The task is to find the share of S replaced by Se that brings the density of SnPb3S4 (Cmmm) to 7.860 g/cm³. A deviation of up to 0.030 g/cm³ is accepted. We use PET-OMAD-S in UPET. The available settings are 0, 12.5, 50, 87.5 and 100 %. No others can be used.

The first run, at 12.5 %, gives 7.245 g/cm³.

This value is too low. With only one run, the direction is open. A second run at 87.5 % gives 7.748 g/cm³.

The step helped but was too small. Going on to 100 % gives 7.850 g/cm³.

This matches the target within the tolerance, so the search ends after three runs.